For WMoTeSe3 (P3m1), the question is which pressure gives a volume per atom of 19.82 Å³, with a tolerance of 0.07 Å³. The runs use PBE+D3(BJ) in VASP. Calculations are available only at 0, 1.5, 3 and 4.5 GPa.

Starting at 4.5 GPa, the result is 19.47 Å³. So far the value is too low. It is known that pressure lowers the volume per atom, and this points to 1.5 GPa as the next setting. The calculation there gives 20.28 Å³. On a straight line through the last two runs, the target falls at roughly 3.2 GPa. The next run is therefore at 3 GPa, which gives 19.84 Å³. The search ends at 3 GPa, where the value of 19.84 Å³ meets the target, after three runs.